So, for La2Ti2O7 (Cmc2_1), we're looking for the biaxial strain in the (001) plane where the band gap comes out at 3.553 eV, within 0.010 eV. Each run is an r2SCAN calculation in VASP 6.6.1. One thing to keep in mind is that the structures were relaxed beforehand with a different method, PBE. Our options for the calculation are -2.25, -1.5, -0.75 and 0 %. Any answer has to be one of these.

First we try 0 %, which gives 3.352 eV. Look at where we started: an end of the range, and the value was already too low. Only one direction is left, so we go to -1.5 %, which gives 3.548 eV. Here the result is inside the tolerance, and the search is done after two runs.